Selection of a crystal from crystals that contain caesium by its formation energy

Among 15 crystals that contain caesium, one with a formation energy of -1.0631 eV/atom is sought. The tolerance is 0.0600 eV/atom. Calculations use PET-MAD-S 1.6 in UPET and cover one candidate per run. The volume per atom of each candidate is known from earlier calculations. The values are listed below.

| candidate | volume per atom (Å³) |
|---|---|
| Cs2CuBiF6 (P4/mmm) | 19.30 |
| Cs2HgS2 (Pbam) | 37.44 |
| Cs2CdHgCl6 (Fm-3m) | 29.65 |
| Cs2SnI4BrCl (I4mm) | 41.56 |
| Cs2NaLaCl6 (Fm-3m) | 33.11 |
| CsCdF3 (cubic perovskite) | 17.89 |
| Cs2TaAgS4 (Fddd) | 32.96 |
| Cs4SnPBr3 (P-6m2) | 50.71 |
| CsCdCl3 (cubic perovskite) | 29.02 |
| CsRbInAgBr6 (F-43m) | 33.35 |
| CsNaTe (P4/nmm) | 40.11 |
| CsSnPbI5 (Fmmm) | 42.78 |
| CsPbCl3 (Pnma) | 33.77 |
| Cs2SnPbBr3Cl3 (Pm) | 37.13 |
| CsAsF6 (R-3) | 16.85 |

Guide for the search: earlier results for crystals that contain caesium. In these, the formation energy is mostly higher where the volume per atom is larger. The first calculation is for CsNaTe. The result is -1.2583 eV/atom. The last result is too low. A crystal with a larger volume per atom is next. This is CsSnPbI5, with a volume per atom of 42.78 Å³. It gives -1.0842 eV/atom. This crystal matches the target of -1.0631 eV/atom. The search is complete after two runs.